Among 11 crystals that contain silver, the aim is to find one with a maximum zone-centre phonon frequency without LO shift of 621.2 cm⁻¹, within 20.0 cm⁻¹. The maximum zone-centre phonon frequency without LO shift is calculated with PBE in SIESTA, one candidate at a time.

The table below lists the candidates together with their mean atomic mass, which is already known.

| candidate | structure | mean atomic mass (u) |
|---|---|---|
| NaAgO | P4/nmm | 49 |
| ScAgO2 | R-3m | 46 |
| LiAg3Cl4 | C2/m | 59 |
| Ag2PtF6 | P-3m1 | 58 |
| AgI | zinc blende | 117 |
| CdAg2Sn | P3m1 | 112 |
| NbAg3S4 | P-43m | 68 |
| CuAgSnBi | Pmm2 | 125 |
| Zr2Ag | I4/mmm | 97 |
| InAgO2 | R-3m | 64 |
| Al2CuAg2 | C2/m | 67 |

Among crystals that contain silver, a higher mean atomic mass mostly goes with a smaller value of the maximum zone-centre phonon frequency without LO shift, according to earlier results. The search uses this relation.

First, LiAg3Cl4 is examined. Its maximum zone-centre phonon frequency without LO shift is 238.7 cm⁻¹. The result is below the target. Moving to a lower mean atomic mass leads to ScAgO2, whose mean atomic mass is 46 u. The calculation gives 608.2 cm⁻¹. With this result the sought crystal is found. The search is complete.